## Searching crystals of space group Imm2 for a wanted density

The task: find, among 13 crystals of space group Imm2, one with a density of 6.1 g/cm³, to within 0.3 g/cm³. Each candidate is calculated separately with PBE in VASP.

Each candidate has a known mean atomic mass, as follows:

| candidate | mean atomic mass (u) |
|---|---|
| AlIn4AsN4 | 62 |
| BaSrHf2O6 | 68 |
| CoPtRuSi6 | 58 |
| CoNiMoSi6 | 42 |
| TaVWC3 | 75 |
| AlCuPt | 95 |
| GaSb2AsP2 | 75 |
| Ga2SbAs2P | 74 |
| Si4Ge3C3 | 37 |
| La2Tl2Sb2O | 135 |
| TaSi4C5 | 35 |
| Ga2InN3 | 49 |
| TaSi2C3 | 46 |

In crystals of space group Imm2, mean atomic mass and density mostly rise together: a higher mean atomic mass goes with a higher density. Earlier results show this, and we use it here. We calculate Si4Ge3C3 first. It gives 4.0 g/cm³. Too low. We move to a higher mean atomic mass and pick AlIn4AsN4, whose mean atomic mass is 62 u. This gives 6.1 g/cm³. So the search ends with this crystal, close enough to 6.1 g/cm³.